The question was which strain along [110] under uniaxial stress gave RbZn4As3 (P4/mmm) a transverse strain of -0.3 %, within 0.1 %. It was answered with calculations using CHGNet 0.3.0+D3(BJ) in the chgnet package. Runs were possible only at the following settings: -1.6, -0.8, +0.8 and +1.6 %.

The first run, at -1.6 %, gave 0.7 %. Because a crystal that is stretched in one direction usually shrinks across it, a result that was too high indicated which side to search next. The workflow ran -0.8 % and obtained 0.4 %.

The last two runs, joined by a straight line, pointed to about +1.07 %. At +0.8 %, the closest available setting, the result was -0.3 %. This was within the tolerance of the target, and the search ended after three runs.